At which biaxial strain in its plane does the band gap of GaInSe2 (single layer) come to 2.06 eV, within 0.03 eV? Calculations with HSE06 in VASP 6.6.1 answer this. Before these calculations, all structures had been relaxed with PBE. Runs are available only at the following settings: -1.5, -0.75, 0, +0.75 and +1.5 %.

The first calculation is done at 0 % and comes out at 2.26 eV. Since the result lies above the target and one run says nothing about the trend, a second run is made at -0.75 %. It yields 2.41 eV. From a straight line through the two latest results, the target should be reached at roughly +1.00 %. At +0.75 %, the nearest setting available, the result is 2.06 eV. That is within the tolerance, so the search ends here.